Finding the pressure at which the minimum direct gap of WO3 (ReO3 type) is 2.86 eV, within 0.01 eV, took several HSE06 calculations in VASP, which I describe below. I should add that I can only run the calculations at 0, 5, 10 and 20 GPa and at nothing in between.

To begin with I tried 0 GPa, which gave 2.81 eV. With the first run at the very end of the range and its value too low, there was just one direction left to go. 5 GPa came next and gave 2.86 eV. Since this lies within the tolerance, the search was complete after two runs.